Calculations with PBE0@PBE in GPAW 26.7.0 are used to answer one question: at which strain along [010] under uniaxial stress does SiC (Imm2) reach a band gap of 1.599 eV, within 0.004 eV? The atomic positions and cell shapes had already been relaxed with PBEsol. The present calculations start from those structures. Only a fixed set of settings can be run: -1.5, -0.75, 0, +0.75 and +1.5 %.

At -1.5 %, the starting point, the value comes out as 1.689 eV.

The first setting tried was the outermost one available. The value it produced was too high. Only one direction is left open. The next run uses -0.75 % and returns 1.663 eV.

A linear estimate from the last two runs puts the target at about +1.10 %. The closest setting we can use is +0.75 %, and it gives 1.616 eV.

A straight line through the last two runs reaches the target at about +1.29 %. The nearest available setting is +1.5 %, which gives 1.600 eV.

The result lies within the tolerance, so no further runs are needed.